Of 16 crystals that contain phosphorus, we looked for one with a maximum zone-centre phonon frequency without LO shift of 479.88 cm⁻¹ to within 20.00 cm⁻¹, calculating the maximum zone-centre phonon frequency without LO shift with PBE in VASP for one candidate at a time.

Values of mean nearest-neighbour distance for all candidates were already available from earlier calculations:

```
candidate,structure,mean nearest-neighbour distance (Å)
Zn2PCl,P-4m2,2.46
In5As4P,R3m,2.65
ZnSiP2,P3m1,2.27
BeBi3PS4,P-43m,2.43
AlGaPN,Pmm2,2.08
B3SbP2,P3m1,2.00
MgAgP,P-62m,2.64
AlSbP2,R3m,2.44
WP2,P6_3/mmc,2.26
InP,zinc blende,2.58
BaSrMg4P4,P-3m1,2.75
SnPN3,Amm2,1.73
Ca2PI,R-3m,3.00
YAu2P2,I4/mmm,2.62
AlInP2,R3m,2.43
Ga2In3As2P3,Imm2,2.52
```

The choice was guided by earlier results for crystals that contain phosphorus: a larger mean nearest-neighbour distance mostly went with a lower maximum zone-centre phonon frequency without LO shift. For the first candidate, AlInP2, the maximum zone-centre phonon frequency without LO shift came out as 407.85 cm⁻¹. This was too low, so the next candidate had a smaller mean nearest-neighbour distance: ZnSiP2, at 2.27 Å. It gave 493.44 cm⁻¹. It met the target of 479.88 cm⁻¹, so no further crystals were examined.